This search goes through 10 crystals of space group C2/c that contain oxygen one at a time, calculating the band gap with PBEsol in GPAW, until one reaches 1.07 eV within 0.20 eV.

Earlier calculations give the mean nearest-neighbour distance of each candidate:

```json
[
  {"candidate": "FeSbO2F2", "mean nearest-neighbour distance (Å)": 1.965},
  {"candidate": "TaAlO4", "mean nearest-neighbour distance (Å)": 1.858},
  {"candidate": "LuTaO4", "mean nearest-neighbour distance (Å)": 1.959},
  {"candidate": "NaAlSi2O6", "mean nearest-neighbour distance (Å)": 1.729},
  {"candidate": "RbTiAgO3", "mean nearest-neighbour distance (Å)": 2.040},
  {"candidate": "LuScTi2O7", "mean nearest-neighbour distance (Å)": 1.884},
  {"candidate": "CaCoSi2O6", "mean nearest-neighbour distance (Å)": 1.743},
  {"candidate": "NaScSi2O6", "mean nearest-neighbour distance (Å)": 1.752},
  {"candidate": "BiO2", "mean nearest-neighbour distance (Å)": 2.113},
  {"candidate": "InAgO", "mean nearest-neighbour distance (Å)": 2.156}
]
```

For crystals of space group C2/c that contain oxygen, earlier results show that a larger mean nearest-neighbour distance mostly goes with a smaller band gap. The choice of candidate follows this.

1. The search starts with NaScSi2O6, giving 5.07 eV.
2. The result is above the target, so we moved to RbTiAgO3, whose mean nearest-neighbour distance is larger at 2.040 Å. It gives 1.77 eV.
3. From the last two runs, a linear estimate points to a mean nearest-neighbour distance of about 2.101 Å. BiO2, with 2.113 Å, is closest among the rest and yields 1.16 eV.

That identifies the crystal sought, and no further candidates are needed.